We seek the pressure at which the density of NbMoN2 (R-3m) comes to 8.93 g/cm³, within 0.02 g/cm³. Each run is a calculation with r2SCAN in VASP 6.6.1. Calculations can be run only at the settings 0, 3, 6, 9 and 12 GPa.

The search starts at 0 GPa, where the value is 8.62 g/cm³. The value so far is too low. It is known that pressure raises the density. The next setting is therefore 3 GPa, on the side this points to. It gives 8.70 g/cm³.

A straight line through the last two runs reaches the target at about 11.6 GPa. The nearest available setting is 12 GPa, and it gives 8.92 g/cm³. The result falls within the tolerance around the target. The search is complete after three runs.